The question here is which strain along [110] under uniaxial stress brings the mean nearest-neighbour distance of BeSe (zinc blende) to 2.2109 Å, within 0.0009 Å. We answer it with GFN1-xTB calculations in tblite. Only -2, -1, 0, +1 and +2 % are available as settings for the runs.

To begin with, a run at +2 % gives 2.2294 Å. Physics gives a clear hint here, since stretching a crystal usually moves its atoms apart. As the value so far is too high, the next step is +1 %, which yields 2.2284 Å. This is closer, but not there yet. The next run goes further, to -1 %, and gives 2.2190 Å. A straight line through the last two runs reaches the target at about -2.7 %. The nearest available setting is -2 %, which gives 2.2111 Å. This is close enough to the target of 2.2109 Å, and the search stops.